### Search over biaxial strain in the (0001) plane for a target minimum direct gap of Ga2TeSe (P-3m1)

The minimum direct gap of Ga2TeSe (P-3m1) was to be brought to 0.826 eV, within 0.030 eV, by choice of the biaxial strain in the (0001) plane. The runs used HSE06@PBE in GPAW. These calculations used structures relaxed previously with PBE+D3(BJ). No runs were possible between or beyond the listed settings, which were -2, -1, 0 and +1 %.

The run at 0 % came first and gave 1.014 eV. The result exceeded the target, but a single run gave no direction. A second run at -1 % gave 1.223 eV. A straight line through the last two runs reached the target at about +0.9 %. The nearest setting available, +1 %, gave 0.821 eV. This was close enough to 0.826 eV, and the search was closed after three runs.

The following table lists the runs in the order they were made.

| strain (%) | minimum direct gap (eV) |
|---|---|
| 0 | 1.014 |
| -1 | 1.223 |
| 1 | 0.821 |